For CuInS2 (I-42d), I searched for the pressure that gives a density of 4.861 g/cm³ within 0.010 g/cm³, using calculations with CHGNet 0.3.0+D3(BJ) in the chgnet package. Only 0, 1.5, 3, 4.5 and 6 GPa could be used as settings in my runs.

I began with a run at 1.5 GPa, which gave 4.959 g/cm³.

Because pressure raises the density, and my value was too high, I tried 0 GPa next and obtained 4.860 g/cm³.

Since this lies within the tolerance, I took it as the final result and stopped.

If I interpolate between the runs, exactly 4.861 g/cm³ would be reached at about 0.02 GPa.